Among 8 crystals of space group P-3m1, a crystal with a Grüneisen parameter of 1.195 (tolerance 0.030) was sought. Each candidate was calculated in turn with PBEsol in Quantum ESPRESSO 7.5. From earlier calculations, the formation energy was available for every candidate:

| candidate | formation energy (eV/atom) |
|---|---|
| Y2O3 | -3.63 |
| YSc2N3 | -1.98 |
| SrCd2Sb2 | -0.50 |
| CaAl2Si2 | -0.31 |
| ScIn2N3 | -0.60 |
| La2SO2 | -3.23 |
| SrAl2Si2 | -0.31 |
| Sc2AlN3 | -1.80 |

Previous results for crystals of space group P-3m1 had shown that a higher formation energy was mostly accompanied by a smaller Grüneisen parameter, and the next pick was based on this.

1. The search started with YSc2N3, which gave 1.815.
2. To bring the value down, a higher formation energy was needed. CaAl2Si2, at -0.31 eV/atom, was calculated and returned 1.178.

This crystal fulfilled the target, 1.195, and the search ended after two runs.